Which pressure gives Pd (fcc) the change in volume per atom I wanted

I wanted to find the pressure at which Pd (fcc) has a change in volume per atom of −1.5 %, give or take 0.2 %, and used MEAM in LAMMPS to get there. Keep in mind that I can only compute at 2, 4, 6 and 8 GPa.

At 2 GPa the first calculation gives −1.0 %.

With the first run placed at one end of the range of settings and its result too high, all remaining candidates lie on a single side. Among them, 4 GPa comes next, and it gives −1.9 %. The target of −1.5 % lies between the results for 2 GPa and 4 GPa, which are neighbouring settings, but neither result is within the tolerance. The closer one is 4 GPa, with −1.9 %. A straight line between the two results reaches the target at about 3.1 GPa.